Finding the biaxial strain in the (0001) plane that gives AlCuO2 (R-3m) a chosen volume per atom

We seek the biaxial strain in the (0001) plane at which AlCuO2 (R-3m) has a volume per atom of 9.131 Å³, to within 0.020 Å³, and we use LDA in CP2K to find it. The calculations cover only the settings -3, -2, -1 and 0 %.

We begin at -1 % and obtain 9.450 Å³. The value so far is too high. Since stretching a crystal usually gives it more volume, the next run moves to -3 %, which gives 9.125 Å³. This meets the target 9.131 Å³ within the tolerance and ends the search after two runs. Interpolation places the setting for exactly 9.131 Å³ at about -2.96 %.